Finding a target minimum direct gap among crystals that contain magnesium

This section records a search among 13 crystals that contain magnesium for one with a minimum direct gap of 1.305 eV, within 0.100 eV. Each candidate was calculated in turn with WC in Quantum ESPRESSO. The crystal structures come from an earlier relaxation with PBE.

Below, each candidate is listed with its known mean atomic mass.

| candidate | structure | mean atomic mass (u) |
|---|---|---|
| Mg5TeSe4 | I-4m2 | 57 |
| Mg2TeS | P3m1 | 52 |
| MgPb2S3 | P-3m1 | 89 |
| Mg3P2O8 | P2_1/c | 20 |
| Mg2ZrSnO6 | P4/mmm | 35 |
| MgTi2O5 | Pmmn | 25 |
| Mg2ZnO3 | Immm | 27 |
| MgTi2O5 | Cmc2_1 | 25 |
| MgZn2O3 | Cm | 34 |
| Mg2TeS | P4/mmm | 52 |
| MgTa2O6 | P4_2/mnm | 54 |
| MgPbF4 | Pmn2_1 | 51 |
| MgZn3O4 | Pm | 36 |

For crystals that contain magnesium, earlier results indicate that a higher mean atomic mass mostly goes with a smaller value of minimum direct gap, and I chose the candidates with this in mind. The first candidate is Mg2ZnO3, and its minimum direct gap comes out as 3.213 eV. That is too high, so I turned next to a crystal with a higher mean atomic mass: Mg2TeS (P3m1), whose mean atomic mass is 52 u. It gives 1.394 eV. So this is the crystal that the search was meant to find, reached after two runs.